**Finding the share of S replaced by Se that gives GaAg2BS4 (I-4) a target lattice parameter c**

We ask at which share of S replaced by Se the lattice parameter c of GaAg2BS4 (I-4) reaches 9.557 Å, within 0.030 Å. We answer this with r2SCAN calculations in the unnamed plane-wave code. Calculations are available only at 0, 25, 50, 75 and 100 %.

The initial setting is 100 %. It yields 10.151 Å. A value that is too high results from the first, extreme setting. Only the settings on one side stay in play. 75 % follows and gives 9.935 Å.

A straight line through the last two runs reaches the target near 31 %. The nearest available setting is 25 %. It gives 9.645 Å. We draw a straight line through the last two results. It reaches the target at about 10 %. At 0 %, the nearest option, we obtain 9.545 Å. With this result inside the tolerance, the search stops.